Which of 9 crystals that contain selenium has an effective electron mass of 0.675 mₑ, within 0.020 mₑ? We calculate the effective electron mass with PBEsol+D3(BJ) in GPAW, one candidate at a time. The structures used here come from an earlier relaxation with r2SCAN+D3(BJ). For each candidate, the band gap is already known from earlier calculations. The values are collected in the following table.

```
candidate    structure  band gap (eV)
Al2TeSe          P-6m2          0.870
Ga3In5Se8         P3m1          0.395
Ga4TeSeS2           Cm          0.929
Ga8Te2Se3S3         Cm          0.855
Sn3Se4S2          P3m1          0.627
Ga4Se3S           P3m1          1.012
SiSe2             Ibam          1.646
SiSeS             P3m1          0.717
In8Te2Se3S3         Cm          0.352
```

For crystals that contain selenium, earlier results point to a simple trend: the band gap and the effective electron mass tend to rise together, so a larger band gap mostly means a larger effective electron mass. That trend guides our choice.

First up is SiSeS. Its effective electron mass is 0.348 mₑ. That is too low, so next we take a crystal with a larger band gap: Ga4Se3S, whose band gap is 1.012 eV. It gives 0.143 mₑ. Ga4Se3S did not behave as the rule of thumb suggested: its result moved away from the target. So the band gap is not the whole story, and we keep searching. We are too low, which points to a crystal with a larger band gap. With 1.646 eV, SiSe2 fits, and it gives 0.682 mₑ. With that, this crystal meets the target of 0.675 mₑ, and no further candidates need checking.